Target: a minimum direct gap of 1.41 eV within 0.30 eV, among 10 crystals of two elements. Each candidate was calculated individually with PBE using Elk. All crystal structures were relaxed beforehand with rev-vdW-DF2. The following table lists the known mean atomic mass of each candidate.

```
candidate    structure  mean atomic mass (u)
BN            P6_3/mmc                 12.41
BN                Fmm2                 12.41
BN            wurtzite                 12.41
MoSe2         P6_3/mmc                 84.63
BN           rock salt                 12.41
WTe2          P6_3/mmc                146.35
WSe2          P6_3/mmc                113.93
PtS2         CdI2 type                 86.40
BN         zinc blende                 12.41
WS2           P6_3/mmc                 82.65
```

Earlier results for crystals of two elements show that those with a higher mean atomic mass mostly have a smaller minimum direct gap. This trend guided the choice of candidates.

1. The search starts with BN (rock salt), which gives 5.82 eV.
2. This is above the target, so a crystal with a higher mean atomic mass was chosen next: PtS2, whose mean atomic mass is 86.40 u. It gives 0.69 eV.
3. From a straight line through the previous two results, the target corresponds to a mean atomic mass of about 76.02 u. WS2, at 82.65 u, is nearest among those left. Its result is 1.79 eV.
4. To lower the result, a candidate with a higher mean atomic mass was selected: MoSe2, with 84.63 u. It gives 1.42 eV.

With this result within the tolerance, the search is complete. It required four runs.